Which of the crystals that contain titanium has the wanted mean nearest-neighbour distance

This search looks among 15 crystals that contain titanium for one with a mean nearest-neighbour distance of 2.701 Å, within 0.030 Å. Candidates are calculated one by one with PBEsol in VASP.

The table below gives the mean atomic mass of each candidate, which is already known.

```
candidate,structure,mean atomic mass (u)
Ba2CeTiO6,P4/mmm,55.86
Ti2CrWC4,R-3m,47.45
TiFe2,P6_3/mmc,53.19
ScTi6Mo,P-6m2,53.51
TiZnN2,I-42d,35.32
HfTiPb2O6,I4/m,73.68
Hf2TiWO8,Cmm2,59.72
TiMo7,P2/m,89.94
TiPdSi2,P2_1/m,52.61
CaLa2TiO6,P2_1/c,46.18
TiTaCo6,P-6m2,72.80
Ti3Zn5,P4/mmm,58.81
Ti3MoGe4,R3,66.26
ZrTiGe2O6,R3m,38.03
TiVSiGe,Cm,49.88
```

Earlier results for crystals that contain titanium show a trend. Those with a higher mean atomic mass mostly have a larger mean nearest-neighbour distance. We use this to guide the choice.

Ti3MoGe4 is the first candidate. It gives 2.562 Å.

The result is below the target. The next choice is TiTaCo6, with a higher mean atomic mass of 72.80 u. It gives 2.439 Å.

This goes against the rule of thumb. TiTaCo6 moved the result away from the target, so other factors besides the mean atomic mass matter. The search continues. Since the value is too low, we move to a higher mean atomic mass. The candidate is TiMo7 (89.94 u), which gives 2.697 Å.

This crystal meets the target. The search took three runs.